## Searching crystals of space group P-4m2 for a target effective electron mass

Using r2SCAN+D3(BJ) in VASP, we calculate the effective electron mass of candidates from a set of 10 crystals of space group P-4m2, one at a time, until one lies within 0.010 mₑ of 0.457 mₑ. Here are the band gaps of the candidates, all from earlier calculations.

| candidate | band gap (eV) |
|---|---|
| Cd2SeO | 0.472 |
| Al2SbAs | 1.054 |
| MgZnCl4 | 4.835 |
| CdCl2 | 3.442 |
| Al3GaSb2P2 | 1.042 |
| Cd2TeS | 0.951 |
| AlInP2 | 1.888 |
| Zn2SeO | 1.018 |
| ZnHgSe2 | 0.389 |
| Al2SbP | 0.893 |

Within crystals of space group P-4m2, earlier results link the two properties. Crystals with a larger band gap mostly have a larger effective electron mass, and we pick the next candidate with this in mind.

Our first candidate, Cd2TeS, gives an effective electron mass of 0.112 mₑ.

We are below the target. The next crystal, MgZnCl4, has a larger band gap (4.835 eV) and gives 0.451 mₑ.

This is the one we were looking for, found after two runs.